## Adjusting biaxial strain in the (0001) plane to reach a chosen mean nearest-neighbour distance in BaCd2P2 (P-3m1)

For BaCd2P2 (P-3m1), the mean nearest-neighbour distance depends on the biaxial strain in the (0001) plane. Runs with CHGNet 0.3.0 in the chgnet package find the biaxial strain in the (0001) plane that gives 2.8102 Å, within 0.0020 Å. The choice of setting is limited to -2.4, -1.6, -0.8 and 0 %.

The search starts at −1.6 %. The result is 2.7870 Å.
The value is too low. We know that stretching a crystal usually moves its atoms apart. So we move to −0.8 %. The result is 2.7988 Å.
The last two runs define a straight line. It meets the target near −0.03 %. The closest setting is 0 %, which gives 2.8115 Å.
This matches 2.8102 Å within the tolerance. The search stops after three runs.